# Minimum direct gap of ZnCd3Te2Se2 (Cm) as a function of strain along [001] under uniaxial stress

This search varies the strain along [001] under uniaxial stress for ZnCd3Te2Se2 (Cm). The target is a minimum direct gap of 0.51 eV, give or take 0.01 eV. The calculations use PBE in VASP 6.6.1. We can run at -3, -2, -1 and 0 %. No other settings are possible.

At -2 %, the first run yields 0.47 eV. The value is too low. With one point the direction is unclear. At -1 %, the second run gives 0.44 eV. Drawing a straight line through the last two results gives about -3.3 %. The nearest setting we can use is -3 %. There the value is 0.51 eV. The tolerance is met, so the search ends. It took three runs in total.